The biaxial strain in the (001) plane is sought at which the mean nearest-neighbour distance of Cu2B2SeS3 (C2) comes to 2.0376 Å, to within 0.0020 Å. Runs use PET-OMat-S with UPET 0.3.1. Calculations are available only at -2, -1, 0, +1 and +2 %.

Starting at 0 %, the run gives 2.0466 Å. The value so far is too high. Since stretching a crystal usually moves its atoms apart, the next run uses -1 %, which gives 2.0382 Å. With this run the target of 2.0376 Å is reached within the tolerance, after two runs in all.